We now ask which of 13 crystals of space group Cm has a minimum direct gap of 0.96 eV, within 0.07 eV, calculating the minimum direct gap for one candidate at a time with MS2 in VASP 6.6.1. Before these calculations were made, the crystal structures had been relaxed with a different method, PBEsol. The table below lists the mean atomic mass of every candidate, which is known in advance.

```
candidate	mean atomic mass (u)
Al3GaIn2N6	38.7
Al2GaIn3As3P3	65.5
Sc2In2BN5	40.0
GaInAs2	83.6
Al7GaSb4As4	65.3
Sn4TeSe2S5	76.7
GaInP2	61.6
CdPbS2	95.9
GaInN2	53.1
Sc2GaIn2N5	45.9
Al2InN3	35.1
B4PN3	14.5
AlB3PN3	16.6
```

Among crystals of space group Cm, a higher mean atomic mass has mostly gone together with a smaller minimum direct gap in earlier results. We use this trend to decide which candidate to try next.

We start with GaInN2, whose minimum direct gap comes out as 0.61 eV.

To raise the result, a candidate with a lower mean atomic mass is selected: Sc2In2BN5 (40.0 u), giving 0.94 eV.

That falls within the tolerance, so the search ends here with this crystal after two runs.